Using the unnamed code and r2SCAN+D4, the electronic permittivity is calculated for candidates from a set of 8 crystals that contain copper, one at a time, until a value within 0.090 of 6.640 is found. Prior to these calculations, all structures were relaxed with r2SCAN. The band gap of each candidate, known from earlier calculations, is listed below.

```
candidate      structure  band gap (eV)
CuAg2SeC3S2N3         Cm           2.25
CuPN2              I-42d           2.12
CuAg2C3S3N3           Cm           2.38
CuAg2Se3C3N3          Cm           2.03
CuAg2Se2C3SN3         Cm           2.16
Ba2Cu2O3            C2/m           2.17
AlGaCu2S4            I-4           1.71
Ba2CuAgO3             Cm           1.89
```

For crystals that contain copper, earlier results indicate that band gap and electronic permittivity mostly move in opposite directions: a larger band gap goes with a lower electronic permittivity. This relation is used to select candidates.

The search begins with CuAg2Se2C3SN3, which gives 3.815. The value is too low. AlGaCu2S4, with its smaller band gap of 1.71 eV, is calculated next and yields 6.651. This crystal is the one sought, and the search ends.